The biaxial strain in the (001) plane that gives VO2 (P4_2/mnm) a chosen density

Here, PET-OMAD-S calculations in UPET locate the biaxial strain in the (001) plane that gives VO2 (P4_2/mnm) a density of 4.790 g/cm³ to within 0.006 g/cm³. Runs are possible at -0.5, 0, +0.5 and +1 % only.

At 0 %, the first calculation gives 4.832 g/cm³. The current value is too high. It is known that stretching a crystal usually lowers its density. This points the search to +0.5 %, and the run there gives 4.803 g/cm³. The last step moved the right way but not far enough, so the next run goes further, to +1 %. It gives 4.772 g/cm³. The settings +0.5 % and +1 % are neighbours, and the target of 4.790 g/cm³ lies between their results, but neither result falls within the tolerance. The closest is +0.5 %, with 4.803 g/cm³. A straight line between the two results reaches the target at about +0.71 %.